# Screening crystals of space group Pm for a desired minimum optical phonon frequency

Among 15 crystals of space group Pm, one with a minimum optical phonon frequency of 40.55 cm⁻¹ within 4.00 cm⁻¹ is sought. Candidates are calculated one after the other with PET-OMat-S using UPET. The following table lists the bulk modulus of the candidates, taken from earlier calculations.

| candidate | bulk modulus (GPa) |
|---|---|
| Pt2SiGe | 147 |
| VPt7Si5Ge3 | 155 |
| CoPd3B4 | 207 |
| AlIn2AsN2 | 85 |
| MnRhB2P2 | 190 |
| In2B2AsP3 | 63 |
| ZrTa3Si3Ge | 167 |
| Fe3OsB4 | 238 |
| ZrHf3Si3Ge | 141 |
| Cd4Te2SeS | 40 |
| Hf3Ti2WN6 | 266 |
| ScAlGa2N4 | 161 |
| In3BAs4 | 55 |
| Ca2ZnGe3H2 | 46 |
| Ni2Cu3Ag | 149 |

Among crystals of space group Pm, a higher bulk modulus has generally been found to accompany a higher minimum optical phonon frequency in earlier results. The selection of candidates is guided accordingly.

The search begins with ZrHf3Si3Ge, for which the calculation gives 104.14 cm⁻¹. Since the result exceeds the target, the next candidate is chosen with a lower bulk modulus. This is Cd4Te2SeS, with a bulk modulus of 40 GPa, and its calculation yields 25.00 cm⁻¹. The straight line defined by the last two results reaches the target at a bulk modulus of approximately 60 GPa. The next calculation is therefore made for In2B2AsP3, whose bulk modulus of 63 GPa is closest, and gives 20.34 cm⁻¹. With In2B2AsP3, the result diverged from the target in spite of the rule of thumb, which suggests that more than the bulk modulus is involved. Since the result falls short of the target, the next candidate is chosen with a higher bulk modulus. This is AlIn2AsN2, with a bulk modulus of 85 GPa, and its calculation yields 40.73 cm⁻¹. The result matches the target of 40.55 cm⁻¹ within the tolerance, so this crystal is identified as the one sought.